Biaxial strain in the (001) plane needed for a given in-plane stress in Si11Sn (C222)

At what biaxial strain in the (001) plane is the in-plane stress of Si11Sn (C222) equal to 1.36 GPa, within 0.20 GPa? SevenNet-0 calculations in SevenNet 0.13.0 give the answer. Calculations can be done at -1.6, -0.8, +0.8 and +1.6 % and at no other setting.

A run at -0.8 % yields -0.98 GPa. The value so far is too low. Since more stretching needs more tensile stress, the next setting is +0.8 %. It gives 0.93 GPa.

The last step went the right way but not far enough. At +1.6 %, further on, the result is 1.82 GPa. Neither neighbour is within the tolerance: +0.8 % and +1.6 % bracket 1.36 GPa but both miss. Closest: +0.8 %, at 0.93 GPa. A straight line between the two gives roughly +1.19 %.